# Matching a target volume per atom among crystals of four elements

To identify which of 11 crystals of four elements has a volume per atom of 11.500 Å³ within 0.800 Å³, we calculate the candidates one at a time with r2SCAN in the unnamed plane-wave code. The table collects the mean atomic mass of the candidates, which we know before starting.

| candidate | structure | mean atomic mass (u) |
|---|---|---|
| Sc4InBN6 | P3m1 | 32.46 |
| CsRbSnCl6 | F-43m | 61.09 |
| Co2PdRuSi8 | Pmm2 | 45.84 |
| HfTi2MoN4 | Pmm2 | 53.28 |
| AuCSN | R3m | 63.76 |
| GaIn2SbAs2 | P3m1 | 95.16 |
| CoNi3Cu8Ag4 | P3m1 | 73.43 |
| Ba10Al10InSn | Pmm2 | 85.30 |
| LuAgSeS | I4_1md | 98.47 |
| TiZn2GeO6 | R3 | 34.73 |
| Mg4Si3SnN8 | R3m | 25.77 |

Earlier results for crystals of four elements show that those with a higher mean atomic mass mostly have a larger volume per atom, and this trend guides the choice among the candidates. A first calculation for CoNi3Cu8Ag4 gives 12.857 Å³. Since the result is too high, the next candidate has a lower mean atomic mass. For CsRbSnCl6 (61.09 u), we obtain 30.691 Å³. The result for CsRbSnCl6 moves away from the target, against the rule of thumb, so mean atomic mass alone does not determine the outcome. We continue the search. Since the result is too high, the next candidate has a lower mean atomic mass. For Sc4InBN6 (32.46 u), we obtain 13.386 Å³. The straight line through the last two results meets the target at a mean atomic mass of about 29.34 u, so Mg4Si3SnN8, with 25.77 u, comes next. It gives 11.548 Å³. This crystal meets the requirement, and no further candidates need checking.